Searching among crystals of space group P4/mmm that contain ruthenium for a given maximum zone-centre phonon frequency without LO shift

Which of 15 crystals of space group P4/mmm that contain ruthenium has a maximum zone-centre phonon frequency without LO shift of 414.20 cm⁻¹, within 20.00 cm⁻¹? The maximum zone-centre phonon frequency without LO shift is calculated with SevenNet-l3i5 in SevenNet 0.13.0, one candidate at a time. Already available for every candidate is its mean atomic mass:

```
candidate,mean atomic mass (u)
Al2CoRu,53.5
ZnRu2Ge,85.0
Ba2RuSnO6,59.0
RuSnPb2O6,73.0
Co2RuMo,78.7
Sr2NbRuO6,46.5
NiRuGe2,76.3
Al5Cu3Ru2,52.8
ScRuBi2O6,66.0
La2ScRuO6,52.0
Ba2NbRuO6,56.5
Ta2NbRu3,126.3
Ti2CuRu,65.1
Sr2RuBiO6,58.1
Ca2NbRuO6,37.0
```

Guide for the choice: in earlier results for crystals of space group P4/mmm that contain ruthenium, the maximum zone-centre phonon frequency without LO shift was mostly lower where the mean atomic mass was higher.

The calculation for Al2CoRu, the first candidate, yields 347.39 cm⁻¹. The value falls short of the target, so the next candidate has a lower mean atomic mass. Sr2NbRuO6, at 46.5 u, gives 719.20 cm⁻¹. The linear estimate is a mean atomic mass of about 52.2 u. Of the remaining candidates, La2ScRuO6 comes closest with 52.0 u, and it gives 758.44 cm⁻¹. The result for La2ScRuO6 moved away from the target, against the rule of thumb, so the mean atomic mass is not all that matters. Since that is too high, Al5Cu3Ru2, with a higher mean atomic mass of 52.8 u, is next. Result: 410.01 cm⁻¹. That is the crystal sought. Search complete after four runs.